Calculations with r2SCAN in Quantum ESPRESSO are used to find, among 11 crystals of space group P4/mmm, one whose density of states near the Fermi level equals 0.487 states/eV per atom within 0.040 states/eV per atom. One candidate is calculated at a time. The geometries used here were obtained from an earlier relaxation with PBE.

Listed below is the mean atomic mass of each candidate, which is known beforehand.

| candidate | mean atomic mass (u) |
|---|---|
| NbCo2Ni | 67 |
| Zn2NiPd | 74 |
| ReWO6 | 58 |
| Hf3Mn | 148 |
| K2FeAuH6 | 34 |
| CoNi2Pd | 71 |
| AlCu | 45 |
| Nb2SiC | 56 |
| IrRuSi4 | 68 |
| TiIrSi2 | 74 |
| TaNbPt6 | 181 |

For crystals of space group P4/mmm, earlier results indicate that mean atomic mass and density of states near the Fermi level mostly rise together. Candidates with a higher mean atomic mass are therefore expected to have a higher density of states near the Fermi level.

Calculated first, K2FeAuH6 has a density of states near the Fermi level of 0.370 states/eV per atom. This result is too low. A crystal with a higher mean atomic mass is therefore next. This is AlCu, with a mean atomic mass of 45 u. It gives 0.289 states/eV per atom. The result for AlCu does not follow the rule of thumb and lies further from the target. The mean atomic mass alone is thus an incomplete guide. Since the result is below target, IrRuSi4 is chosen for its higher mean atomic mass of 68 u. It gives 0.541 states/eV per atom. On a straight line through the last two points, the target corresponds to a mean atomic mass of approximately 63 u. The nearest remaining crystal, NbCo2Ni (67 u), gives 1.176 states/eV per atom. NbCo2Ni moved the result away from the target, showing that the mean atomic mass is not all that matters. As the result exceeds the target, the next candidate should have a lower mean atomic mass. Nb2SiC, with 56 u, yields 0.498 states/eV per atom. After five runs, Nb2SiC is found to meet the target, with 0.498 states/eV per atom.